Which strain along [010] under uniaxial stress gives As2Se3 (C2/m) a mean nearest-neighbour distance of 2.487 Å, to within 0.001 Å? r2SCAN+D3(BJ) runs in VASP 6.6.1 settle this. The accessible settings are limited to -2, -1, 0, +1 and +2 %.

The first run, at +2 %, gives 2.491 Å. So far the value is too high, and stretching a crystal usually moves its atoms apart. Hence the next run uses +1 %. Result: 2.487 Å. This matches the target of 2.487 Å within the tolerance, so the search ends after two runs.